The task: find the strain along [0001] under uniaxial stress at which Li2TaCo3O8 (R-3m) has a density of 6.127 g/cm³, give or take 0.006 g/cm³. Each trial is a PET-MAD-S 1.6 calculation run in UPET 0.3.1. Only the settings -2, -1, 0, +1 and +2 % are open to us, so we work with these.

As a starting point we take −1 %, which gives 6.191 g/cm³. The current value is too high, and stretching a crystal usually lowers its density. Both together point to 0 % as the next setting. Running it gives 6.160 g/cm³. Drawing a straight line through the last two points, we expect the target near +1.1 %. We run the closest setting, +1 %, and get 6.127 g/cm³. This is within the tolerance, so the search ends here.